### Search over strain along [100] under uniaxial stress for a specified volume per atom of TiWO4 (Pnc2)

Using PBE in CP2K, runs on TiWO4 (Pnc2) are made at several values of strain along [100] under uniaxial stress until the volume per atom comes to 10.836 Å³, within 0.005 Å³. Calculations could be carried out only at the following settings: -2.4, -1.6, -0.8 and 0 %.

The first run, at 0 %, gave 10.941 Å³. The present result is too high, and because stretching a crystal usually gives it more volume, the appropriate side of the range is clear. The next run, at -0.8 %, returned 10.908 Å³. The last two results, joined by a straight line, indicate roughly -2.55 %. At -2.4 %, the closest setting, the result was 10.835 Å³. This meets the target of 10.836 Å³: at -2.4 %, the result is 10.835 Å³. The search took three runs.